# Ba2HfTiO6 (P4/mmm): reaching a target volume per atom by varying the biaxial strain in the (100) plane

Target: a volume per atom of 13.509 Å³ for Ba2HfTiO6 (P4/mmm), within 0.030 Å³. The biaxial strain in the (100) plane is varied. Runs use r2SCAN in VASP. Runs are available only at -1.6, -0.8, 0, +0.8 and +1.6 %.

Run 1 at 0 % gives 13.595 Å³. Current value: too high. It is known that stretching a crystal usually gives it more volume. That points to -1.6 %, which gives 13.294 Å³. A linear estimate from the last two runs puts the target at about -0.46 %. The next run is at -0.8 %, the nearest setting. Result: 13.444 Å³. Result: no setting found. The target, 13.509 Å³, sits between the values for the neighbouring settings -0.8 % and 0 %. -0.8 % is nearest with 13.444 Å³. A linear estimate places 13.509 Å³ at about -0.46 %.